Biaxial strain in the (001) plane as a route to a target mean nearest-neighbour distance in Ba2CaWS6 (I4/m)

For Ba2CaWS6 (I4/m), the aim is a mean nearest-neighbour distance of 2.564 Å, within 0.001 Å, and the biaxial strain in the (001) plane needed for it is sought through calculations with PBE in CP2K. Runs could be performed at -3, -2, -1 and 0 % and at no other settings.

To begin with, a run at 0 % gives 2.583 Å. Here the value was too high, and stretching a crystal usually moves its atoms apart. The next setting chosen on that basis was -1 %, giving 2.576 Å.

By a linear estimate from the last two runs, the target lies at about -2.7 %. At -3 %, the nearest setting available, the value is 2.562 Å. Next comes -2 %, between -3 % and -1 %, whose results enclose the target. It gives 2.568 Å. In the end, none of the available settings is suitable. The target of 2.564 Å sits between the results of -3 % and -2 %, neither of which is close enough. The best available is -3 %, at 2.562 Å, while linear interpolation points to about -2.7 %.

The runs described above are collected in the table below, in the order in which they were carried out.

| strain (%) | mean nearest-neighbour distance (Å) |
|---|---|
| 0 | 2.583 |
| -1 | 2.576 |
| -3 | 2.562 |
| -2 | 2.568 |